**Step by step: matching a target elastic constant C33 among crystals of space group P3m1 that contain nitrogen**

We have 13 crystals of space group P3m1 that contain nitrogen, and we want to find one with an elastic constant C33 of 314 GPa, within 20 GPa. The elastic constant C33 is calculated with PET-OMAD-S in UPET 0.3.1, one candidate at a time. Earlier calculations give us the volume per atom of every candidate. These values are collected in the following table.

```
candidate	volume per atom (Å³)
ZrMoN2	10.86
ScAl2N3	11.69
TiZnN2	10.45
CsAu3IN	31.73
Ga6AsPN4	14.25
Al5InP3N3	15.65
Ta2NbCN2	10.86
In2PN	20.18
NbW2CN2	10.40
HfTiVN3	9.75
In6PN5	16.90
TiMoCN	10.00
Hf3VC2N2	11.36
```

Earlier calculations on crystals of space group P3m1 that contain nitrogen show a trend that guides our choice: crystals of this kind with a larger volume per atom mostly have a lower elastic constant C33.

1. First we take TiMoCN, for which the elastic constant C33 is 640 GPa.
2. The result is above the target. Moving to a larger volume per atom leads to In2PN, whose volume per atom is 20.18 Å³. The calculation gives 173 GPa.
3. If we draw a straight line through the last two results, it reaches the target at a volume per atom of roughly 17.11 Å³. The closest remaining candidate is In6PN5 (16.90 Å³), which gives 197 GPa.
4. Too low. So the next pick has a smaller volume per atom. Ga6AsPN4, with 14.25 Å³, gives 250 GPa.
5. Too low, so next comes Hf3VC2N2 with a smaller volume per atom of 11.36 Å³, giving 639 GPa.
6. To bring the value down, a crystal with a larger volume per atom is needed. ScAl2N3, with a volume per atom of 11.69 Å³, gives 362 GPa.

Here the search stops without a result. If we follow the rule that guided it and look at the values gathered so far, the volume per atom we are after should be between 11.69 Å³ and 14.25 Å³. No untried candidate sits inside those bounds. Of all the crystals we computed in six runs, ScAl2N3 came closest, with a value of 362 GPa.